Using GFN1-xTB in tblite 0.8.0, we search for the pressure that brings the volume per atom of BN (wurtzite) to 5.85 Å³, accepting any result within 0.01 Å³. The setup allows runs at 0, 4, 8 and 16 GPa only, and nothing in between.

The search begins at 16 GPa, with a result of 5.69 Å³.

Our current value was too low. Physics helps here: pressure lowers the volume per atom. That fixes the side of the next setting, 4 GPa, and the run there gave 5.85 Å³.

That meets the target of 5.85 Å³ within the tolerance, which ends the search after two runs.